# Li2P3 (C2/m): adjusting pressure to reach a wanted lattice parameter a

At what pressure does the lattice parameter a of Li2P3 (C2/m) come to 5.78 Å, within 0.01 Å? Calculations with PBE+D3(BJ) in VASP will settle this. The calculations are limited to a fixed set of settings, namely 0, 1.5, 3, 4.5 and 6 GPa, and no values in between are available.

At 0 GPa, the starting point, the result is 5.84 Å.

The value so far is too high. Since pressure usually shortens the lattice parameters, the next setting should lie on the side this indicates, and so we take 1.5 GPa, which gives 5.78 Å. This result is within the tolerance, so the search is finished.